The search covers 11 crystals of space group I-4. For each candidate, UPET 0.3.1 calculates the bulk modulus with PET-MAD-S 1.6. The target is 122.14 GPa, with a tolerance of 6.00 GPa.

The following table lists the volume per atom of each candidate. These values come from earlier calculations.

| candidate | volume per atom (Å³) |
|---|---|
| Ge5SnN8 | 11.877 |
| TiCrBi2O8 | 12.776 |
| Si4Ge5Sn | 22.642 |
| Mg2GeSnAs4 | 26.277 |
| HgAl2Se4 | 26.114 |
| ZnCdSnPbAs4 | 27.483 |
| CuAgHgSnSe4 | 26.410 |
| MgCdGe2P4 | 22.339 |
| Al2HgTe4 | 32.906 |
| TiSi5N8 | 10.059 |
| MgHfCu2Te4 | 29.782 |

The choice of candidates is guided by earlier results for crystals of space group I-4. In these, the bulk modulus is mostly lower when the volume per atom is larger.

The first calculation is for ZnCdSnPbAs4. The bulk modulus is 54.15 GPa. Since the value is too low, the next crystal needs a smaller volume per atom. Si4Ge5Sn has a volume per atom of 22.642 Å³. Its calculated value is 72.04 GPa. The target is higher than this result. The next choice is Ge5SnN8, whose volume per atom is smaller, at 11.877 Å³. It gives 187.10 GPa. This result is too high. The next candidate therefore has a larger volume per atom. It is MgCdGe2P4, with a volume per atom of 22.339 Å³. Its result is 68.36 GPa. The value is too low. TiCrBi2O8 is calculated next, because its volume per atom of 12.776 Å³ is smaller. The result is 123.58 GPa. This crystal meets the tolerance. The search among candidates is complete.